Matching a required effective hole mass within a set of crystals of three elements

Our goal is a crystal with an effective hole mass of 4.8 mₑ, allowing 0.1 mₑ either way. There are 12 crystals of three elements to choose from, and each calculation, done with PBEsol in GPAW, covers one of them. Here is the minimum direct gap of each candidate, taken from earlier calculations.

| candidate | minimum direct gap (eV) |
|---|---|
| KPbF3 (cubic perovskite) | 2.753 |
| Y3TaO7 (Cmcm) | 3.515 |
| NaAg3I4 (P-43m) | 1.686 |
| CuAgCl2 (P3m1) | 0.314 |
| ZnCd4Te5 (Cm) | 0.738 |
| Si2PN3 (P2_1) | 2.264 |
| Mg6Te5Se (P3m1) | 1.976 |
| BaSrO4 (I422) | 2.486 |
| KSnP (P6_3mc) | 0.935 |
| KNaBr2 (P-3m1) | 4.100 |
| AlPO4 (I-4) | 5.741 |
| ScAgS2 (R-3m) | 1.562 |

For crystals of three elements, earlier results show the minimum direct gap and the effective hole mass mostly rising together, so a larger minimum direct gap suggests a larger effective hole mass. That guides our choice.

Starting with Y3TaO7, we get 1.7 mₑ. Since the result is too low, AlPO4 comes next. Its minimum direct gap of 5.741 eV is larger. The calculation gives 4.9 mₑ. That matches the target of 4.8 mₑ, so the search ends with this crystal.